The aim was to find the biaxial strain in the (0001) plane that brings the volume per atom of AlN (wurtzite) to 10.371 Å³, within a tolerance of 0.020 Å³, on the basis of LAK calculations carried out in VASP. Runs can be carried out only at -1.5, -0.75, 0, +0.75 and +1.5 %, with no intermediate settings.

A first calculation at 0 % gives a value of 10.478 Å³.

It is known that stretching a crystal usually gives it more volume. As the value reached so far is too high, the search moves to the side this points to, where −0.75 % gives 10.359 Å³.

The value is within the tolerance, which ends the search.

By interpolating between the calculated points, we estimate that exactly 10.371 Å³ is reached near −0.674 %.